**A search among crystals that contain ruthenium for a given formation energy**

Among 8 crystals that contain ruthenium, the target is a formation energy of -0.41 eV/atom to within 0.02 eV/atom. Calculations use PBE in GPAW 26.7.0 and treat one candidate at a time.

The following table gives the known mean atomic mass of every candidate.

```
candidate,structure,mean atomic mass (u)
AlRu3,Immm,82.5
TaPtRu2,Heusler,144.5
NiRuSiGe,Pm,65.1
RuSbAs,Pmn2_1,99.3
Al3CoNiRu,P3m1,49.9
LiTlRu2,I4/mmm,103.4
NbRu2WO8,P2/m,50.6
Zr3V2Ru3Si,P-6,78.5
```

Within crystals that contain ruthenium, earlier results link a higher mean atomic mass to a higher formation energy in most cases. Candidates are chosen with this in mind.

First, NbRu2WO8 is calculated. Its formation energy is -1.65 eV/atom.

Below target, so the search moves to LiTlRu2, with a higher mean atomic mass (103.4 u), and obtains 0.43 eV/atom.

From a straight line through the last two points, the target lies at a mean atomic mass of about 82.1 u, so AlRu3, the nearest remaining candidate at 82.5 u, is next and gives -0.13 eV/atom.

A straight line through the last two results puts the target at a mean atomic mass of about 72.0 u. Of the remaining crystals, Zr3V2Ru3Si comes nearest (78.5 u) and gives -0.40 eV/atom.

This value matches the target of -0.41 eV/atom within the tolerance, so the search ends with this crystal.